Which of 13 films with (110) faces that contain oxygen reaches a minimum direct gap of 4.353 eV, within 0.100 eV? PBEsol calculations in VASP test one candidate at a time. The table lists the mean nearest-neighbour distance of each candidate, as known from earlier calculations.

| candidate | crystal structure | film | mean nearest-neighbour distance (Å) |
|---|---|---|---|
| ZrSiO4(110) | I4_1/amd | 7.0 Å | 1.7252 |
| CaV2O6(110) | C2/m | 10.3 Å | 1.7578 |
| Sc2Si2O7(110) | C2/m | 10.2 Å | 1.7121 |
| Zn5S3O2(110) | – | 10 Å, O at the surface | 2.1147 |
| ZrO2(110) | I4_1/amd | 4.2 Å | 1.9687 |
| Mg2ZnBeO4(110) | – | 8 Å, Be at the surface | 1.9377 |
| CdO(110) | zinc blende | 9.0 Å | 2.1447 |
| MgZnO2(110) | P4/mmm | 8.5 Å | 2.1094 |
| Ba2MgSO6(110) | Fm-3m | 5.5 Å | 1.9163 |
| ZnO(110) | zinc blende | 11.3 Å | 1.9333 |
| Mg3ZnO4(110) | P4/mmm | 4.2 Å | 2.1003 |
| HfSnO4(110) | I4_1md | 9.6 Å | 2.0089 |
| SiO2(110) | rutile | 11.8 Å | 1.7325 |

For films with (110) faces that contain oxygen, earlier results suggest that the minimum direct gap is mostly smaller where the mean nearest-neighbour distance is larger, so the choice follows the mean nearest-neighbour distance. First up is Zn5S3O2(110), at 1.213 eV. Since the result falls short of the target, the next candidate is chosen with a smaller mean nearest-neighbour distance. This is ZrSiO4(110), with a mean nearest-neighbour distance of 1.7252 Å, and its calculation yields 4.295 eV. This is the crystal that was wanted, and the search ends.